**Search over biaxial strain in the (0001) plane for a chosen maximum zone-centre phonon frequency without LO shift of AlN (wurtzite)**

Search over biaxial strain in the (0001) plane for AlN (wurtzite): the maximum zone-centre phonon frequency without LO shift should come to 709.41 cm⁻¹ within 1.00 cm⁻¹. Calculations: PBE+D4, VASP. Calculations can be done at 0, +1.2, +2.4 and +3.6 % only.

Initial setting 0 % gives 727.04 cm⁻¹. The first run used a setting at one end of the available range, and its value came out too high. Only settings on one side remain, so the next run uses +2.4 %. It gives 709.14 cm⁻¹. This is within the tolerance, so the search ends.